### Tuning the mean nearest-neighbour distance of TiWO4 (I-4m2) by biaxial strain in the (001) plane

This memo reports a search for the biaxial strain in the (001) plane at which TiWO4 (I-4m2) has a mean nearest-neighbour distance of 1.9774 Å, to within 0.0040 Å. All runs use PET-MAD-S 1.6 in UPET 0.3.1. Only the following settings can be checked: -2, -1, 0, +1 and +2 %.

At 0 %, the starting point, the result is 1.9596 Å.

So far the value is too low, and stretching a crystal usually moves its atoms apart. On that basis +2 % is next. Outcome: 1.9937 Å.

Drawing a straight line through the last two results puts the target near +1.0 %. At +1 %, the nearest setting available, the result is 1.9790 Å.

That is within tolerance of the target, so the search stops here.

Each run discussed so far appears in the following table, listed in the order it was made.

| strain (%) | mean nearest-neighbour distance (Å) |
|---|---|
| 0 | 1.9596 |
| 2 | 1.9937 |
| 1 | 1.9790 |